Screening crystals that contain titanium for a given volume per atom

To find a volume per atom of 23.54 Å³, within 0.70 Å³, among 12 crystals that contain titanium, I ran PBE calculations in the unnamed plane-wave code for one candidate after another.

Below, the candidates are listed with their mean atomic mass, known in advance.

\begin{tabular}{lrr}
\hline
candidate & structure & mean atomic mass (u) \\
\hline
Ti3H2 & P6\_3/mcm & 29.1 \\
Ti5WN6 & P-3m1 & 42.3 \\
TiMoSe4 & P4/mmm & 76.6 \\
TiH3 & P6\_3/mmc & 12.7 \\
TiSi2O4 & P4/mmm & 24.0 \\
TiSn3O8 & Cmmm & 44.3 \\
TiAl & zinc blende & 37.4 \\
TiMo3Si8 & Cmmm & 46.7 \\
Ti3Ta5 & Cmmm & 131.0 \\
TiSiTe4 & P6mm & 97.7 \\
Ti2TeS & P6\_3/mmc & 63.8 \\
TiPd3Ge & P4/mmm & 88.0 \\
\hline
\end{tabular}

The choice of the next candidate is guided by earlier results for crystals that contain titanium, in which a higher mean atomic mass mostly coincided with a larger volume per atom. The first candidate is Ti3H2, with a calculated volume per atom of 10.97 Å³. The value is too low. Moving to a higher mean atomic mass, the next candidate was TiMoSe4, with 76.6 u, and it gave 23.66 Å³. The result agrees with 23.54 Å³, which identifies this crystal as the one sought.